Suppose we need the strain normal to the plane of NbCoRuMo (Pmmm) to be −0.572 %, to within 0.100 %. At which biaxial strain in the (100) plane does that happen? Calculations with PET-OMat-S in UPET 0.3.1 can tell us. Keep in mind that runs can only be done at the following settings: -1, -0.5, +0.5 and +1 %.

To begin, a run at −0.5 % yields 0.674 %. So far the value is too high. Since a crystal that is stretched in a plane usually gets thinner across it, the next setting should lie on the side this points to, so we try +1 %. It gives −1.154 %. Next, we draw a straight line through the last two points. It meets the target near +0.52 %, so we run at +0.5 %, the closest setting, and get −0.560 %. Here the result matches the target of −0.572 % within the tolerance, and the search ends.